This section traces a search for the biaxial strain in its plane at which the ionisation energy of Sb2S3 (single layer) equals 5.79 eV, within 0.01 eV, based on PBEsol calculations performed in GPAW. It should be kept in mind that the calculations were restricted to -1, -0.5, 0, +0.5 and +1 %.

The first run, at −1 %, gives 5.73 eV.

A value that is too low at the very end of the range leaves only one direction open. The search accordingly moves to 0 %, where the result is 5.80 eV. That result is close enough to the target, so no further runs are needed. In total the search took two runs.